This section determines, by PBE calculations in VASP, the biaxial strain in the (001) plane that brings the strain normal to the plane of ZrHf3Ti2N6 (Pm) to −1.0 % with a tolerance of 0.1 %. Calculations can be run only at the following settings: -1.5, -0.75, +0.75 and +1.5 %.

At −1.5 %, the starting point, the result is 1.2 %. It is known that a crystal that is stretched in a plane usually gets thinner across it. With the present value too high, the search therefore moves to −0.75 %, which returns 0.6 %. Fitting a straight line to the last two results puts the target at roughly +1.25 %. The closest setting that can be used is +1.5 %, and it gives −1.2 %. With the results at −0.75 % and +1.5 % on either side of the target, +0.75 % is chosen as a point in between, giving −0.6 %. Between the adjacent settings +0.75 % and +1.5 % the result crosses −1.0 %, but neither result is within tolerance, so no available setting qualifies. The closest is +1.5 % (−1.2 %). Interpolating linearly between them gives an estimate of about +1.25 %.